Selecting among crystals of space group P4/mmm that contain oxygen by their shear moduli

Which of 12 crystals of space group P4/mmm that contain oxygen reaches a shear modulus of 16.2 GPa within 4.0 GPa? I address this with PBEsol calculations in VASP 6.6.1, one candidate after another.

For each candidate, earlier calculations provide the formation energy, which I list below.

```
candidate,formation energy (eV/atom)
WMoO6,-2.0677
NaCdO2,-0.9256
NaLaSn2O6,-2.1888
Sr2MnFeO6,-2.2275
CaCdO2,-2.0929
LaYAl2O6,-3.3925
Ca6SiSnO2,-1.6268
Rb2NaAuO,-0.6791
FeCoO2,-0.7530
SrZrSeO2,-2.6026
RbLaSn2O6,-2.2206
KLaSn2O6,-2.2366
```

Earlier results for crystals of space group P4/mmm that contain oxygen show that those with a higher formation energy mostly have a lower shear modulus. I use this trend to guide the choice of the next candidate.

1. For the first candidate, CaCdO2, the calculation gives 66.3 GPa.
2. Too high. A crystal with a higher formation energy comes next, namely NaCdO2 at -0.9256 eV/atom, which gives 42.6 GPa.
3. Since the value is too high, the next candidate should have a higher formation energy. I take Rb2NaAuO (-0.6791 eV/atom), which yields 12.7 GPa.

The value agrees with 16.2 GPa within the tolerance, so this crystal is the answer to the search.